The aim was to identify the strain along [11-20] under uniaxial stress at which Mg2IBr3 (P3m1) has a density of 4.10 g/cm³, within 0.01 g/cm³. To this end, PBE+D3(BJ) calculations were carried out with Quantum ESPRESSO. The search is limited to the values -1.5, 0, +1.5 and +3 %, at which calculations can be performed.

A value of 4.08 g/cm³ resulted from the initial run at 0 %. The value obtained so far was too low. Since stretching a crystal usually lowers its density, the search moved to −1.5 %, which gave 4.11 g/cm³. At −1.5 %, the value of 4.11 g/cm³ agrees with the target of 4.10 g/cm³, so no further runs were needed beyond these two runs. Interpolation between the runs places a value of exactly 4.10 g/cm³ at about −1.00 %.